Dependence of the volume per atom of TaNb2WO8 (P-1) on strain along [010] under uniaxial stress

We sought the strain along [010] under uniaxial stress at which the volume per atom of TaNb2WO8 (P-1) reaches 11.46 Å³ within 0.01 Å³, using r2SCAN calculations in the unnamed plane-wave code. Calculations are available only at the following settings: -3, -2, -1 and 0 %.

An initial calculation at 0 % yields 11.57 Å³. It is known that stretching a crystal usually gives it more volume. As the value so far was too high, the search moved to -2 %, where the result was 11.46 Å³. With the target of 11.46 Å³ reproduced within the tolerance, the search is complete.